For TiMnRhGe (F-43m), I look for the thickness of a film with (110) faces at which the net spin moment per atom comes to 0.202 μB, within 0.010 μB, using PBEsol in VASP 6.6.1. Keep in mind that the setup allows 6.3, 8.4, 10.5 and 12.6 Å and nothing else.

I start at 10.5 Å and get 0.245 μB. The value lies above the target. To find the direction, I add a run at 8.4 Å, which gives 0.300 μB. Wrong direction, so 12.6 Å, on the other side, is next. It gives 0.207 μB. It falls within the tolerance, which ends the search after three runs.